## MgZrAl2O6 (R32): pressure required for a given volume per atom

This report covers a search for the pressure that gives MgZrAl2O6 (R32) a volume per atom of 9.50 Å³ within 0.01 Å³, based on PET-OMat-S calculations in UPET 0.3.1. The available settings are limited to 0, 1.5, 3, 4.5 and 6 GPa, and no runs are possible in between.

At 3 GPa, the first calculation yields 9.52 Å³.

Status: the value is too high. It is known that pressure lowers the volume per atom. Setting 4.5 GPa lies on the side this indicates, and its result is 9.45 Å³.

The search stops here without a result inside the tolerance. The target, 9.50 Å³, falls between the values from the neighbouring settings 3 GPa and 4.5 GPa. Setting 3 GPa gives the closest value, 9.52 Å³. By linear interpolation, the target would be reached at about 3.4 GPa.